# Matching a required elastic constant C13 within a set of crystals that contain calcium

This search targets an elastic constant C13 of 22 GPa (within 2 GPa) among 10 crystals that contain calcium. I calculate candidates one by one with LDA in SIESTA 5.4.2.

From earlier calculations, I have the following values of mean nearest-neighbour distance for the candidates.

```json
[
  {"candidate": "CaMg2Bi2", "structure": "P-3m1", "mean nearest-neighbour distance (Å)": 2.9647},
  {"candidate": "CaP2C", "structure": "R-3m", "mean nearest-neighbour distance (Å)": 1.9590},
  {"candidate": "Ca2BiI", "structure": "P3m1", "mean nearest-neighbour distance (Å)": 3.0736},
  {"candidate": "CaSiGe", "structure": "R3m", "mean nearest-neighbour distance (Å)": 2.6473},
  {"candidate": "CaAg2GeO4", "structure": "I-42m", "mean nearest-neighbour distance (Å)": 1.9562},
  {"candidate": "CaCN2", "structure": "R-3m", "mean nearest-neighbour distance (Å)": 1.5387},
  {"candidate": "Ca2MgAsN", "structure": "P4/mmm", "mean nearest-neighbour distance (Å)": 2.3982},
  {"candidate": "Ca2MgSbN", "structure": "P4/mmm", "mean nearest-neighbour distance (Å)": 2.4574},
  {"candidate": "NaCaP", "structure": "P-62m", "mean nearest-neighbour distance (Å)": 2.8483},
  {"candidate": "CaPb2Bi2", "structure": "P-3m1", "mean nearest-neighbour distance (Å)": 3.2191}
]
```

Among crystals that contain calcium, a larger mean nearest-neighbour distance has mostly gone with a lower elastic constant C13 in earlier results, and I rely on this to choose among the candidates. The first candidate is NaCaP, for which I obtain 26 GPa. Since the value is too high, the next candidate should have a larger mean nearest-neighbour distance. I take CaMg2Bi2 (2.9647 Å), which yields 23 GPa. The value agrees with 22 GPa within the tolerance, so this crystal is the answer to the search.